The question is which of 12 crystals of space group P3m1 has a longitudinal speed of sound of 4.3 km/s, within 0.1 km/s. The longitudinal speed of sound is calculated for one candidate at a time with PBEsol in VASP 6.6.1.

For each candidate, the volume per atom has already been calculated. The values are as follows.

| candidate | volume per atom (Å³) |
|---|---|
| Ta2VMoC2 | 12.6 |
| Zn3CdTeS3 | 22.7 |
| TaNbSi | 17.2 |
| MgZn2SeS2 | 21.4 |
| LuScO3 | 11.5 |
| Si11Sn | 21.0 |
| BeHgS2 | 19.2 |
| AlIn2P3 | 23.7 |
| Cd3Hg3Se5S | 28.1 |
| BeCd2Te3 | 30.1 |
| TaNbGe | 17.7 |
| Ga2SbAs | 25.6 |

In earlier results for crystals of space group P3m1, the volumes per atom and longitudinal speeds of sound mostly move in opposite directions: a larger volume per atom goes with a lower longitudinal speed of sound. The search draws on this.

The first calculation concerns Cd3Hg3Se5S. Its longitudinal speed of sound comes out at 3.3 km/s. To bring the result up, a candidate with a smaller volume per atom is needed. The next calculation is for Zn3CdTeS3, with a volume per atom of 22.7 Å³, and gives 4.5 km/s. A linear estimate through the last two points indicates a volume per atom of about 23.6 Å³ for the target. The remaining candidate nearest to this is AlIn2P3, at 23.7 Å³, which gives 5.4 km/s. Contrary to the rule of thumb, the calculation for AlIn2P3 moved the result away from the target. The volume per atom is thus not all that matters, and further candidates are examined. Because the result lies above the target, the choice falls on a crystal with a larger volume per atom, namely Ga2SbAs (25.6 Å³). The calculated value is 4.3 km/s. This crystal is therefore the one sought, and the search ends here.